# Tuning the minimum direct gap of W2TeSe3 (P3m1) by biaxial strain in the (0001) plane

Using Quantum ESPRESSO with LDA, I determine at which biaxial strain in the (0001) plane the minimum direct gap of W2TeSe3 (P3m1) is 0.99 eV, to within 0.02 eV. For the structures, I used those obtained earlier by relaxation with rev-vdW-DF2. My calculations are restricted to the settings 0, +1, +2 and +3 %, so I cannot evaluate any value in between.

The first run, at 0 %, gives 1.11 eV. +2 % is my second choice: the first run sat at one end of the available settings and returned a value that was too high, so the remaining options all lie on one side. The run with +2 % gives 0.87 eV. The linear estimate from the last two runs is about +1.0 %. The closest setting is +1 %. It gives 0.98 eV. This is close enough to 0.99 eV, so no further run is needed.